Picking out a crystal of wanted density from crystals of space group R32

Using VASP 6.6.1 with PBEsol, we calculate the density of 8 crystals of space group R32 one at a time, until one reaches 9.37 g/cm³ within 0.20 g/cm³.

The table below lists the mean atomic mass of each candidate, which is already known.

```
candidate   mean atomic mass (u)
CrMo2N3                    47.65
CsBe2BO3F2                 27.53
YAl2InO6                   35.37
InCu5                      72.09
Mg3V2As3                   49.95
Mo3P2C                     60.30
Ni6Bi5Sb                  126.57
Y2ZrPbO6                   57.22
```

The choice is guided by earlier results for crystals of space group R32: where the mean atomic mass is higher, the density is mostly higher as well. For Mo3P2C, the first candidate, the result is 7.79 g/cm³. With the result too low, we turn to InCu5, which has a higher mean atomic mass (72.09 u). Result: 9.29 g/cm³. Here the search ends, since this is the crystal that was looked for.